On the pressure at which Ga3Au (Pm-3n) attains a set volume per atom

At which pressure does the volume per atom of Ga3Au (Pm-3n) come to 17.097 Å³, within 0.090 Å³? Calculations with r2SCAN, run in the unnamed plane-wave code, are used to answer this. The available settings are limited to 0, 2.5, 5 and 10 GPa.

The first run is made at 10 GPa. Result: 15.927 Å³. So far the result is too low. It is known that pressure lowers the volume per atom. The next setting was therefore 5 GPa, which gave 16.644 Å³. A linear estimate from the last two runs puts the target near 1.8 GPa. The closest setting available is 2.5 GPa, which gives 17.096 Å³. This is within the tolerance of the target, and the search ends.